# Crystals of space group P3m1 with a prescribed effective electron mass

Problem: which of 10 crystals of space group P3m1 has an effective electron mass of 0.30 mₑ, within 0.01 mₑ? The effective electron mass is calculated with r2SCAN+D3(BJ) in GPAW, one candidate at a time. The geometries come from an earlier relaxation with PBEsol. Earlier calculations give the minimum direct gap for each candidate, as listed below.

```
candidate,minimum direct gap (eV)
ZnCdSeS,1.162
Ga2InAsP2,1.083
Al3AsP2,2.905
ZnHgSe2,0.364
AlGa5P6,2.191
ZnHgS2,0.931
GaBP2,1.316
AlGaInAs3,0.654
Cu4BrCl3,1.017
CdHgSeS,0.323
```

The choice is guided by earlier results for crystals of space group P3m1: in these, a larger minimum direct gap mostly comes with a larger effective electron mass.

The first candidate is ZnHgS2. Its effective electron mass comes out at 0.12 mₑ.

Since the value is below the target, we move to a larger minimum direct gap and take AlGa5P6, whose minimum direct gap is 2.191 eV. The result is 0.33 mₑ.

The value is above the target. The next candidate, GaBP2, has a smaller minimum direct gap of 1.316 eV and yields 0.31 mₑ.

This is the crystal that was looked for. The search took three runs.